Among 11 crystals of space group I-42m, the search looks for a basal-plane lattice thermal conductivity at 300 K of 12.7 W/(m K), within 2.0 W/(m K). Each candidate is calculated in turn with r2SCAN in VASP.

Already available for all candidates is the mean atomic mass:

```json
[
  {"candidate": "ZrHf3O8", "mean atomic mass (u)": 62.89},
  {"candidate": "Si7Sn", "mean atomic mass (u)": 39.41},
  {"candidate": "MgAl2Se4", "mean atomic mass (u)": 56.31},
  {"candidate": "Si7Ge", "mean atomic mass (u)": 33.65},
  {"candidate": "Al3InAs4", "mean atomic mass (u)": 61.93},
  {"candidate": "MgGa2Se4", "mean atomic mass (u)": 68.52},
  {"candidate": "MgIn2Se4", "mean atomic mass (u)": 81.40},
  {"candidate": "Si7C", "mean atomic mass (u)": 26.08},
  {"candidate": "Al3InP4", "mean atomic mass (u)": 39.96},
  {"candidate": "Al3InSb4", "mean atomic mass (u)": 85.35},
  {"candidate": "Zr3HfO8", "mean atomic mass (u)": 48.35}
]
```

The choice is guided by earlier results for crystals of space group I-42m: where the mean atomic mass is higher, the basal-plane lattice thermal conductivity at 300 K is mostly lower.

For MgAl2Se4, the first candidate, the result is 15.7 W/(m K). Too high, so next is Al3InAs4, with its higher mean atomic mass (61.93 u). It comes out at 29.3 W/(m K). Al3InAs4 goes the wrong way despite its mean atomic mass. Other factors count too, and the search continues. As the value is too high, the next candidate should have a higher mean atomic mass. For MgGa2Se4, with 68.52 u, the calculation gives 13.3 W/(m K). This crystal is the one looked for, found after three runs.